Among 15 crystals of space group R3, one with a density of 5.7 g/cm³ is sought, within 0.2 g/cm³. The candidates are calculated one by one with SevenNet-0 in SevenNet.

The table below gives the known mean atomic mass of every candidate.

| candidate | mean atomic mass (u) |
|---|---|
| LaAlO3 | 42.78 |
| La2ScBiO6 | 62.77 |
| TaWMoP3 | 92.28 |
| MgZn4CdO6 | 41.19 |
| ScAl2SbO6 | 31.67 |
| CsKHfH6O6 | 30.17 |
| ScAlBi2O6 | 58.59 |
| Zn5CdO6 | 44.61 |
| Si4GeSn3 | 67.64 |
| GaIn2BiS6 | 70.07 |
| Lu3YO6 | 70.98 |
| Hf2FeNiO6 | 56.75 |
| Mg2ZrSiO6 | 26.39 |
| YIn3O6 | 52.94 |
| Sc2AlRuO6 | 31.40 |

Candidates are chosen with one trend in mind. In earlier results for crystals of space group R3, those with a higher mean atomic mass mostly show a higher density. The first crystal tried is TaWMoP3, with a density of 10.2 g/cm³. This lies above the target. Next is LaAlO3, whose mean atomic mass is lower, at 42.78 u. Its result is 5.6 g/cm³. The result is within the tolerance of the target. This crystal is the answer, found after two runs.